Which of 9 crystals of space group Fm-3m that contain chlorine has an elastic constant C11 of 37.87 GPa, within 1.00 GPa? We calculate the elastic constant C11 one candidate at a time with PBE in GPAW. For each candidate, the formation energy is known from earlier calculations and is listed below.

| candidate | formation energy (eV/atom) |
|---|---|
| Li6CdCl8 | −1.699 |
| K2WCl6 | −1.360 |
| Li6NiCl8 | −1.616 |
| Cs2SnCl6 | −1.582 |
| Li6MnCl8 | −1.702 |
| Cs2PbCl6 | −1.408 |
| Na6CdCl8 | −1.719 |
| Cs2WCl6 | −1.422 |
| Cs2NaLaCl6 | −2.207 |

Earlier results for crystals of space group Fm-3m that contain chlorine show that a higher formation energy mostly goes with a lower elastic constant C11, which guides the choice of candidates.

The first candidate is Cs2WCl6, with an elastic constant C11 of 13.42 GPa.

To raise the result, the search moves to a lower formation energy with Na6CdCl8 (−1.719 eV/atom), which gives 38.48 GPa.

This is the crystal sought, and the search ends after two runs.